# Dependence of the density of HfSn4Se10 (P-3m1) on biaxial strain in the (0001) plane

For HfSn4Se10 (P-3m1), the biaxial strain in the (0001) plane is sought that gives a density of 6.085 g/cm³, with a tolerance of 0.008 g/cm³. All runs use r2SCAN+D3(BJ) in VASP. The available settings are limited to -1, -0.5, 0, +0.5 and +1 %, and each run uses one of these.

First setting: 0 %. Result: 6.126 g/cm³. The current result is too high. It is known that stretching a crystal usually lowers its density, so the search moves to +1 %, where the value is 6.053 g/cm³.

Drawing a straight line through the two latest results puts the target near +0.56 %, so the next run is at +0.5 %. It gives 6.088 g/cm³. That lies within the tolerance, and no further runs are needed.